The question is which pressure gives TiPdGe (half-Heusler) a minimum direct gap of 2.005 eV, within 0.009 eV. It is answered by calculations with HSE03, carried out in VASP 6.6.1. Before these calculations, the crystal structures were relaxed with PBEsol. Calculations are available only at the following settings: 0, 5, 10 and 20 GPa.

Starting at 0 GPa, the result is 1.883 eV. With the first value too low at an end of the available range, all remaining settings lie on one side of it. Next comes 10 GPa, at which the result is 2.003 eV. The result agrees with the target of 2.005 eV within the tolerance, so the search stops here.